For GaN (zinc blende) I looked for the pressure that gives a density of 6.73 g/cm³, accepting a deviation of up to 0.04 g/cm³. The calculations were done with LDA in the unnamed plane-wave code. I can run the calculation at -2, -1, 0, 0.9, 2.1, 4.5, 9, 15, 22.5 and 30 GPa and at no other setting.

My first setting was 0 GPa, which gives 6.29 g/cm³.

Status: the value is too low. From physics, pressure raises the density. I therefore ran 2.1 GPa next, which returned 6.35 g/cm³.

The straight line through the last two results meets the target at about 15.40 GPa. At 15 GPa, the closest setting, the result is 6.71 g/cm³.

The result is within tolerance of the target, so no further runs are needed. Total: three runs.